### Search for the biaxial strain in the (001) plane that gives TaWMo2P4 (Pmm2) a target volume per atom

At which biaxial strain in the (001) plane does TaWMo2P4 (Pmm2) have a volume per atom of 15.07 Å³? A deviation of up to 0.03 Å³ is accepted. The search uses r2SCAN calculations run in VASP 6.6.1. Runs are possible only at the following settings: -1.6, -0.8, 0, +0.8 and +1.6 %.

A first run at 0 % gives 14.78 Å³.

The last result was too low. It follows from physics that stretching a crystal usually gives it more volume. The search accordingly proceeds to +1.6 %. The run gives 15.07 Å³. This matches the target of 15.07 Å³ closely enough. The search ends.